Finding the pressure at which SrSnBr4 (P4/nmm) reaches a target volume per atom

The question addressed here is which pressure brings the volume per atom of SrSnBr4 (P4/nmm) to 29.385 Å³, to within 0.200 Å³, and it is answered by a series of optB88-vdW calculations with SIESTA. Within the present set of calculations, the setting can take only the values 0, 1, 2, 3 and 4 GPa, and values in between are not accessible.

The first run, at 4 GPa, gives 27.229 Å³. As the current result is too low and pressure lowers the volume per atom, the search continues on the side this indicates, with 3 GPa. That run gives 27.870 Å³. Drawing a straight line through the two most recent results, we estimate that the target is reached near 0.6 GPa. We therefore run at 1 GPa, the closest available setting, and obtain 29.490 Å³. With this value inside the tolerance, the search is complete after three runs.